The question was at which pressure the lattice parameter a of AlIr (CsCl type) reached 2.9584 Å, within 0.0020 Å. It was answered with PET-OMAD-S calculations in UPET. Runs were available for 0, 2.5, 5 and 7.5 GPa, and only for these.

Starting at 0 GPa, the calculation returned 2.9891 Å. 5 GPa was run next and gave 2.9682 Å. It lay on the side indicated by physics, since pressure usually shortens the lattice parameters and the value so far had been too high. Taking a straight line through the previous two runs, the target lay at about 7.3 GPa. 7.5 GPa was the nearest setting available and gave 2.9585 Å. With this the target of 2.9584 Å was met within the tolerance, and the search stopped.